### Selecting among crystals of two elements by Debye temperature

We look for a crystal with a Debye temperature of 382.26 K, within 10.00 K, among 11 crystals of two elements. Candidates are calculated one at a time with PBEsol, using the unnamed code.

From earlier calculations, the mean nearest-neighbour distance is already known for each candidate. The values are as follows.

```
candidate,structure,mean nearest-neighbour distance (Å)
In2O3,R-3c,2.13
Cd3Ni,Cu3Au type,2.89
TaNb2,I4/mmm,2.83
W2N,P-31m,2.06
Fe3Ni,Cu3Au type,2.46
GdAg,CsCl type,3.13
InS,Pnnm,2.52
MgF2,Pbcn,1.97
Nb3Ni,Pm-3n,2.59
LuAu2,I4/mmm,2.93
Si11C,P3m1,2.24
```

For crystals of two elements, earlier results indicate that the Debye temperature is mostly lower where the mean nearest-neighbour distance is larger. The choice of candidates follows this trend.

The search begins with LuAu2. Its Debye temperature is 216.37 K. Since the value is too low, the next choice is Fe3Ni, with a smaller mean nearest-neighbour distance of 2.46 Å. The result is 512.20 K. A linear estimate puts the target at a mean nearest-neighbour distance of about 2.67 Å. Of the remaining crystals, Nb3Ni comes closest with 2.59 Å, and its calculation gives 410.79 K. This is too high, so the next candidate has a larger mean nearest-neighbour distance: TaNb2, whose mean nearest-neighbour distance is 2.83 Å. It gives 261.76 K. The search stops here. Based on the results collected and the rule used for the search, the crystal we are looking for should have a mean nearest-neighbour distance between 2.59 Å and 2.83 Å, but no candidate that has not yet been tried lies in that interval. The nearest value found was 410.79 K, for Nb3Ni.